Calculations with HSE06 in VASP are carried out on 8 crystals that contain molybdenum, one at a time, to find one with a formation energy of -0.5001 eV/atom, within 0.0800 eV/atom.

Values of the mean nearest-neighbour distance from earlier calculations are available for each candidate and are shown in the table below.

```
candidate         mean nearest-neighbour distance (Å)
BaMoO4 (I4_1/a)                                1.9282
Ag2MoO4 (spinel)                               1.9775
Nb2MoO8 (Cmm2)                                 1.8261
W3MoO12 (I4mm)                                 1.8052
K2MoO4 (spinel)                                2.0455
Au2MoO4 (spinel)                               1.9876
Li2MoO4 (spinel)                               1.8720
Co2RuMo (P4/mmm)                               2.5486
```

Earlier results for crystals that contain molybdenum show that those with a larger mean nearest-neighbour distance mostly have a higher formation energy. This relation is used to guide the choice of candidates.

1. The search begins with Nb2MoO8. Its formation energy is calculated to be -2.4790 eV/atom.
2. Since the result falls short of the target, the next candidate should have a larger mean nearest-neighbour distance. K2MoO4, at 2.0455 Å, is selected and yields -2.1087 eV/atom.
3. This is too low, so a crystal with a larger mean nearest-neighbour distance is chosen next: Co2RuMo, with a mean nearest-neighbour distance of 2.5486 Å. It gives 0.3845 eV/atom.

After three runs, the workflow stops with no result in the required range. The selection rule, applied to the values computed so far, indicates a mean nearest-neighbour distance between 2.0455 Å and 2.5486 Å for the wanted crystal. None of the candidates not yet computed lies in this range. The value closest to it is 0.3845 eV/atom, obtained for Co2RuMo.